## Search over share of N replaced by As for a set density in InN (wurtzite)

The aim is to find the share of N replaced by As at which the density of InN (wurtzite) reaches 5.266 g/cm³, to within 0.070 g/cm³. Calculations with MACE-MPA-0 in MACE are used for this. The choice of setting is confined to 0, 33.3, 66.7, 83.3 and 100 %.

The search starts at 33.3 %, which gives 6.371 g/cm³. As the value is too high and the direction is not yet known, the next run is at 83.3 %. It yields 5.583 g/cm³. The last step went the right way but not far enough, so the next run is at 100 %. It gives 5.298 g/cm³. This is within the tolerance, so the search ends.

Table of runs, in order of execution:

| share replaced (%) | density (g/cm³) |
|---|---|
| 33.3 | 6.371 |
| 83.3 | 5.583 |
| 100 | 5.298 |